**Setting the density of Co2SiGe (P2_1) through the biaxial strain in the (001) plane**

The question here is at which biaxial strain in the (001) plane the density of Co2SiGe (P2_1) reaches 8.12 g/cm³, within 0.01 g/cm³. I answered it with PBEsol calculations in GPAW 26.7.0. Keep in mind that we can run it at -1, -0.5, 0, +0.5 and +1 %, and at no other setting.

I started at +0.5 %, which gave 7.98 g/cm³. The value so far is too low. Since stretching a crystal usually lowers its density, the next setting belongs on the side that corrects this, so I tried 0 %, which gives 8.03 g/cm³. A straight line through the last two runs reaches the target at about -0.90 %. The nearest setting available is -1 %, which gave 8.11 g/cm³. That meets the target within the tolerance, so there was no need to go further. In all, the search used three runs.